### Choice of the share of Ag replaced by Li for a wanted lattice parameter c in Ag2PtH2 (Immm)

The lattice parameter c of Ag2PtH2 (Immm) is to be brought to 2.91 Å, within 0.01 Å. The required share of Ag replaced by Li is found by runs with PBEsol, done in VASP 6.6.1. The runs are limited to 0, 25, 50, 75 and 100 %.

The first run is made at 50 %. It gives 2.93 Å. Too high a value is obtained. One run does not show the direction. A second run is therefore made at 25 %, with 2.91 Å. The result is close enough to 2.91 Å, and the search is complete.